For LiAlS2 (P3m1), the biaxial strain in the (0001) plane is sought at which the band gap comes to 2.344 eV, with a tolerance of 0.020 eV. The runs are r2SCAN calculations performed in Quantum ESPRESSO. Prior to these calculations, all structures were relaxed with PBEsol. The set of settings at which runs are possible is limited to -3, -1.5, 0, +1.5 and +3 %.

A first calculation at -1.5 % gives 2.264 eV. This is too low, and a single run does not show in which direction to move. A second run is therefore made at +1.5 %, giving 2.051 eV. The straight line through the two most recent results meets the target at roughly -2.6 %. At -3 %, the nearest setting that can be used, the calculation gives 2.347 eV. Since this is within the tolerance, the search terminates here, having required three runs.

The table below lists every run from the preceding description, ordered by time of execution.

| strain (%) | band gap (eV) |
|---|---|
| -1.5 | 2.264 |
| 1.5 | 2.051 |
| -3 | 2.347 |